Which biaxial strain in the (10-10) plane brings the density of ScZrInC (P-6m2) to its target value

The question for this part of the work was at what biaxial strain in the (10-10) plane the density of ScZrInC (P-6m2) comes to 6.185 g/cm³, within 0.010 g/cm³. We answered it with PET-MAD-S 1.6 calculations in UPET. The calculations could only be carried out at -3, -2, -1 and 0 %, so the answer has to be read from these settings.

We began at 0 % and obtained 5.905 g/cm³.
The value obtained so far was too low, and since stretching a crystal usually lowers its density, the search moved to -1 %, which gave 5.995 g/cm³.
Drawing a straight line through the two most recent results puts the target near -3.1 %. We therefore chose -3 %, which is as close as the settings allow, and found 6.187 g/cm³.
That is close enough to the target of 6.185 g/cm³, and no further runs were needed.